Using SevenNet with SevenNet-0, we search for the biaxial strain in the (10-10) plane at which the density of Nb2CN (R-3m) equals 7.836 g/cm³, allowing 0.007 g/cm³. Runs can be performed at -1, -0.5, 0, +0.5 and +1 %, but not at any intermediate setting.

A first run at 0 % gives 7.769 g/cm³. Given that stretching a crystal usually lowers its density, we step from a result that is too low to -1 %. There we find 7.839 g/cm³. This lies within the tolerance, which completes the search. By interpolation, the setting for exactly 7.836 g/cm³ is close to -0.957 %.